Our task concerns HfSiC2 (P3m1). We look for the biaxial strain in the (0001) plane at which its elastic constant C44 is 40.44 GPa, within 2.00 GPa. The calculations use PBEsol and run in Quantum ESPRESSO. Only the following settings can be chosen for a run: -1.6, -0.8, 0, +0.8 and +1.6 %.

Our starting point is 0 %. There the calculation gives 43.86 GPa.

The target is lower than this. With only one run, the direction is unknown. So we also calculate at -0.8 %, which yields 36.27 GPa. We are left with two neighbouring settings, -0.8 % and 0 %. Their results enclose the target, 40.44 GPa. Still, neither is close enough. The best we have is 0 %, which gives 43.86 GPa. A linear estimate puts the target at about -0.36 %.